# Target change in volume per atom among point defects in crystals that contain sulfur

We want to find, among 12 point defects in crystals that contain sulfur, one with a change in volume per atom of 1.647 %, give or take 0.200 %. Candidates are calculated one after another with PBE+D3(BJ) in Quantum ESPRESSO. The table below lists the distance to the site's neighbours for each candidate, taken from earlier calculations.

| candidate | crystal structure | defect | mean distance to neighbours (Å) |
|---|---|---|---|
| BiSb3Te5S | R3m | As-doped, cell of 40 atoms | 2.7813 |
| In4Te2SeS | P3m1 | P-doped, cell of 32 atoms | 2.5589 |
| BiSI | Pnma | Se-doped, cell of 24 atoms | 2.8150 |
| Sb2S3 | Pnma | Bi-doped, cell of 40 atoms | 2.7096 |
| Al4TeSeS2 | P3m1 | Hg-doped, cell of 32 atoms | 2.6469 |
| GaIn3Se2S2 | P3m1 | I-doped, cell of 32 atoms | 2.8162 |
| BiSCl | Pnma | 25% P | 2.6853 |
| Bi4SeS | P-3m1 | Cl-doped, cell of 36 atoms | 3.0059 |
| Sb2AsS2 | C2/m | Te-doped, cell of 30 atoms | 2.8296 |
| CuBiSCl2 | Cmcm | I-doped, cell of 30 atoms | 2.7889 |
| SnSeS | P-3m1 | I-doped, cell of 24 atoms | 3.0388 |
| Sn2SeS3 | P3m1 | Sb-doped, cell of 24 atoms | 2.9454 |

For point defects in crystals that contain sulfur, previous results suggest that the change in volume per atom is usually larger when the distance to the site's neighbours is larger. This steers the search.

A first calculation, for Hg-doped Al4TeSeS2, yields a change in volume per atom of -0.659 %.

The result is too low. Choosing a larger distance to the site's neighbours, we take I-doped GaIn3Se2S2, whose distance to the site's neighbours is 2.8162 Å, and get 1.819 %.

That matches the target of 1.647 %, and the search stops after two runs.